We want the shear strain between [001] and [100] at which Al2GaAsP2 (Imm2) has a mean nearest-neighbour distance of 2.374 Å, with a tolerance of 0.001 Å. Each run is an r2SCAN calculation in VASP. The available settings are 0, +1.5, +3 and +4.5 %. Values between them cannot be run.

Run 1 is at +4.5 % and gives 2.368 Å. The result of the first run, made at the edge of the range of settings, was below the target. This leaves settings on one side only. Of these, +3 % is run next, with the result 2.374 Å. The value is close enough to the target of 2.374 Å, so no further run is needed.